Among 10 crystals that contain mercury, we search for one with a density of 5.42 g/cm³ within 0.20 g/cm³, calculating each candidate separately with r2SCAN in the unnamed code. The following table gives the known mean atomic mass of each candidate.

| candidate | mean atomic mass (u) |
|---|---|
| HgSnCO (R3m) | 86.8 |
| ZnHgAsBr (R3m) | 105.2 |
| Mg2ZnCd2HgTe6 (C2) | 108.8 |
| Na2HgSI (P4/mmm) | 81.1 |
| HgZnTe2 (P3m1) | 130.3 |
| ZnHg2Te3 (Imm2) | 141.6 |
| HgPb2SeS2 (P-3m1) | 126.3 |
| CaHgCl3 (R3c) | 69.4 |
| Cd3Hg3TeSe2S3 (P31m) | 110.1 |
| Mg2CdHg3S6 (Cm) | 79.6 |

The next candidate was chosen using a trend from earlier results for crystals that contain mercury: a higher mean atomic mass mostly goes with a higher density. Starting with HgZnTe2, the calculated density is 6.78 g/cm³. Because this is too high, we move to a lower mean atomic mass and calculate Mg2ZnCd2HgTe6, whose mean atomic mass is 108.8 u. This gives 5.38 g/cm³. This crystal is therefore the one the search was looking for.